This search covers 10 crystals of space group P6_3/mmc and looks for a minimum direct gap of 1.083 eV within 0.200 eV, using rev-vdW-DF2 as implemented in VASP for one candidate after another. From earlier calculations we already know the mean nearest-neighbour distance of every candidate. Here they are:

```
candidate  mean nearest-neighbour distance (Å)
WTe2                                    2.7367
PF5                                     1.5747
H                                       0.7506
WSe2                                    2.5460
SnTe                                    3.1061
AsF5                                    1.7247
PbSe                                    2.9819
WS2                                     2.4164
BiF5                                    1.9984
WO2                                     2.0511
```

Earlier results for crystals of space group P6_3/mmc show that those with a larger mean nearest-neighbour distance mostly have a smaller minimum direct gap. We use this to guide the choice among the candidates. Our first calculation is for WSe2: 1.516 eV. Too high. The next candidate is WTe2, with a larger mean nearest-neighbour distance of 2.7367 Å, and it gives 1.004 eV. That is close enough to 1.083 eV, and this crystal is the one we were after.